The task is to find the biaxial strain in the (0001) plane at which InSb (wurtzite) has a strain normal to the plane of 0.52 %. A deviation of 0.10 % is allowed. Each run is a calculation with MACE-MPA-0+D3(BJ), done in MACE 0.3.16. Calculations are available only at -1.6, -0.8, +0.8 and +1.6 %.

The first setting is +0.8 %. The value there is -0.48 %. The value so far is too low. We know that a crystal that is stretched in a plane usually gets thinner across it. So the next setting is -1.6 %, on the side this points to. It gives 1.04 %. A straight line through the last two runs reaches the target at about -0.78 %. The nearest setting available is -0.8 %. It gives 0.50 %. This meets the target of 0.52 % within the tolerance. The search took three runs.